## Al4GaP5 (Imm2): volume per atom against pressure

For Al4GaP5 (Imm2), the pressure is adjusted until the calculated volume per atom lies within 0.020 Å³ of 20.655 Å³. All runs use PBE in CP2K. Runs can be performed at 0, 0.5, 1 and 1.5 GPa, and at no other setting.

A first calculation at 0 GPa returns 20.914 Å³. The current result is too high, and pressure lowers the volume per atom. The search therefore moves to 1 GPa. Result: 20.666 Å³. With this result the target of 20.655 Å³ is reached within the tolerance, and the search stops.